**Picking a crystal from crystals that contain sulfur by its maximum zone-centre phonon frequency without LO shift**

The question is which of 14 crystals that contain sulfur has a maximum zone-centre phonon frequency without LO shift of 396 cm⁻¹, within 7 cm⁻¹. I calculated candidates one at a time using PET-OMat-S in UPET. From earlier calculations I have the mean nearest-neighbour distance for every candidate:

| candidate | mean nearest-neighbour distance (Å) |
|---|---|
| Zn3Cd5Se7S (R3m) | 2.5664 |
| ScAlSeS2 (P2/m) | 2.4582 |
| Nb2SeS (P-6m2) | 2.5624 |
| VZnCu2S4 (I-4) | 2.2755 |
| Ba3Sr3Pb2S2 (P-4m2) | 3.1663 |
| Zn5TeSe2S2 (I-4m2) | 2.4538 |
| AlCdSbS (R3m) | 2.4810 |
| Zn4CdSe3S2 (I-4m2) | 2.4438 |
| Mg5TeSe2S2 (I-4m2) | 2.5641 |
| MnZnCo4S8 (F-43m) | 2.2787 |
| Pb3SeS2 (I4/mmm) | 2.9950 |
| ZnHg3Se3S (R3m) | 2.5211 |
| CdHgS2 (P-4m2) | 2.5775 |
| SnPb2S3 (P-3m1) | 2.9630 |

Earlier results for crystals that contain sulfur show that those with a larger mean nearest-neighbour distance mostly have a lower maximum zone-centre phonon frequency without LO shift. I used this to guide the choice. For Zn5TeSe2S2, the first one I calculated, the maximum zone-centre phonon frequency without LO shift is 289 cm⁻¹. To bring the value up I chose VZnCu2S4, with a smaller mean nearest-neighbour distance (2.2755 Å). It gives 393 cm⁻¹. This crystal is the match, and the search is finished after two runs.